# Screening of films that contain fluorine for a target electron affinity

It is to be found which of 9 films that contain fluorine reaches an electron affinity of 1.4 eV to within 0.1 eV. For this, PBE calculations in GPAW 26.7.0 are run on one candidate at a time. Below, the candidates are listed together with their mean nearest-neighbour distance, known from earlier calculations.

| candidate | crystal structure | film | mean nearest-neighbour distance (Å) |
|---|---|---|---|
| HfNF(100) | Pmn2_1 | 8.3 Å | 2.0343 |
| MgF2(001) | Pa-3 | 10.0 Å | 1.9831 |
| Cs2ScInF6(110) | Fm-3m | 10.0 Å | 2.2865 |
| KAlF4(100) | I-4m2 | 7.3 Å | 1.8757 |
| SrF2(311) | fluorite | 5.3 Å | 2.3199 |
| NaYF4(11-20) | R-3m | 5.9 Å | 2.1949 |
| NaMnF4(001) | P2_1/c | 5.6 Å | 1.9169 |
| BaF2(111) | fluorite | 3.6 Å | 2.7010 |
| CsNaF2(11-20) | R-3m | 3.8 Å | 2.3556 |

For films that contain fluorine, it is known from earlier results that a larger mean nearest-neighbour distance mostly goes with a smaller electron affinity. Candidates are chosen with this in mind.

A first calculation was made for KAlF4(100), giving 2.7 eV.

Since the result was too high, NaYF4(11-20) was chosen next for its larger mean nearest-neighbour distance of 2.1949 Å. A value of 2.1 eV was obtained.

The last result lies above the target, which points to a crystal with a larger mean nearest-neighbour distance. SrF2(311), at 2.3199 Å, produces 1.4 eV.

This crystal is therefore taken to be the one sought, and the search is concluded after three runs.